### A search over strain along [110] under uniaxial stress for a target mean nearest-neighbour distance in AlSb (zinc blende)

For AlSb (zinc blende), we look for the strain along [110] under uniaxial stress that gives a mean nearest-neighbour distance of 2.6566 Å, accepting a deviation of 0.0010 Å. The runs are done with VASP at the PBE+D3(BJ) level. Each run must use one of the settings -1.6, -0.8, 0, +0.8 and +1.6 %. Other settings are not available.

The starting point is 0 %, with a result of 2.6660 Å. Known from physics: stretching a crystal usually moves its atoms apart. With the current value too high, the search moves to -1.6 % and obtains 2.6543 Å. Since the results at -1.6 % and 0 % bracket the target, the next run is at -0.8 %, in between. Result: 2.6601 Å. Since -1.6 % and -0.8 % are adjacent settings and their results lie on opposite sides of the target of 2.6566 Å, the search cannot go further. Neither is close enough. Of the two, -1.6 % comes nearer, giving 2.6543 Å. Drawing a straight line between the two results, the target would lie at about -1.28 %.

For reference, all runs are collected in the following table in the order they were carried out.

| strain (%) | mean nearest-neighbour distance (Å) |
|---|---|
| 0 | 2.6660 |
| -1.6 | 2.6543 |
| -0.8 | 2.6601 |